The mean nearest-neighbour distance of SiC (zinc blende) should come to 1.909 Å, give or take 0.001 Å. We vary the biaxial strain in the (110) plane and compute the mean nearest-neighbour distance with PBE in Quantum ESPRESSO 7.5. Calculations exist for 0, +0.75, +1.5 and +2.25 % and for no other settings.

A first calculation at 0 % returns 1.896 Å. So far the result is too low. We know that stretching a crystal usually moves its atoms apart. This points to +1.5 %, which gives 1.905 Å. A straight line through the last two points gives about +2.17 %. The nearest available setting is +2.25 %. It yields 1.909 Å. This is within the tolerance, so the search ends.